**Finding the volume per atom at which Ge (Pm-3m) reaches a target pressure**

The task is to find the volume per atom at which Ge (Pm-3m) has a pressure of 1.0 GPa, to within 0.5 GPa. Calculations with revPBE, performed in the unnamed plane-wave code, provide the answer. Only the settings 18.719, 19.93, 20.347, 21.161, 21.975 and 22.789 Å³ can be used in the calculations.

Starting at 21.161 Å³, the value comes out as −2.4 GPa.

It is known that a smaller volume means a higher pressure. With the present value too low, the search therefore continues with 19.93 Å³, and the result is 1.2 GPa. The result falls within the tolerance, and the search stops after two runs.